For HfSeS (P3m1), the minimum direct gap should come to 1.461 eV, within 0.020 eV, and the task is to find the shear strain between [1-100] and [11-20] that does this. Calculations are made with PBE+D3(BJ) in GPAW. For reference, the settings that can be run are 0, +1.5, +3 and +4.5 %. Values in between cannot be computed directly.

The first run, at 0 %, gives 1.571 eV. The value from the first run, taken at an end of the range, was too high. The settings left to try all lie on the same side of it. Of these, +1.5 % is next, with a result of 1.459 eV. With this result inside the tolerance, the search is complete after two runs.